# Search over pressure for a wanted lattice parameter a of Sc2AlIn3N6 (P1)

This search looked for the pressure that brought the lattice parameter a of Sc2AlIn3N6 (P1) to 5.9510 Å, with a tolerance of 0.0040 Å, using PBEsol in SIESTA 5.4.2. The set of settings at which runs could be made was restricted to 0, 2.5, 5 and 7.5 GPa.

At 0 GPa, the first run gave 5.9838 Å.

The current value was too high, and pressure usually shortens the lattice parameters. Accordingly, 2.5 GPa was chosen as the next setting. Its run gave 5.9527 Å.

This value was accepted as within the tolerance, which ended the search.